Which of 9 crystals that contain strontium has a formation energy of -2.42 eV/atom, within 0.09 eV/atom? To answer this, we calculate the formation energy with r2SCAN in the unnamed code, one candidate at a time.

The table below gives the known mean atomic mass of each candidate.

```
candidate,structure,mean atomic mass (u)
SrCaLiPt,Cm,82.43
BaSrTi2O6,P4mm,41.67
RbSr2AsBr2,P-6m2,82.57
SrVNiAs2,I-4m2,69.42
SrCaGe2O6,P4/mmm,36.90
Sr2AgSbO6,I4/m,50.09
Sr2TaBiO6,Pmm2,66.12
Sr4AlSbO8,C2/m,44.80
SrMgTi2O6,Fm-3m,30.37
```

In earlier results for crystals that contain strontium, the mean atomic mass and the formation energy have mostly risen together, so that a higher mean atomic mass usually means a higher formation energy. We follow this pattern when choosing the next candidate.

Our first choice is SrVNiAs2, and its formation energy turns out to be -0.85 eV/atom. This is above the target. A lower mean atomic mass should help. SrCaGe2O6 has a mean atomic mass of 36.90 u, and its result is -2.43 eV/atom. Since the result lies within the tolerance of the target, this is the crystal we were searching for.